Biaxial strain in the (0001) plane as a control on the volume per atom of SiC (P3m1)

We ask at which biaxial strain in the (0001) plane the volume per atom of SiC (P3m1) reaches 10.91 Å³, within 0.04 Å³, and answer this with Tersoff calculations in LAMMPS. Calculations are available only at the following settings: -1.5, 0, +1.5 and +3 %.

The first run, at 0 %, gives 10.36 Å³.

The current value is too low, and the physics offers a clear guide here: stretching a crystal usually gives it more volume. Following this, the search turns to +1.5 %, where the value is 10.63 Å³.

Fitting a straight line to the last two results gives an estimate of about +3.1 %. The nearest available choice is +3 %, where the calculation returns 10.92 Å³.

The value falls within the tolerance, and the search stops here, having used three runs.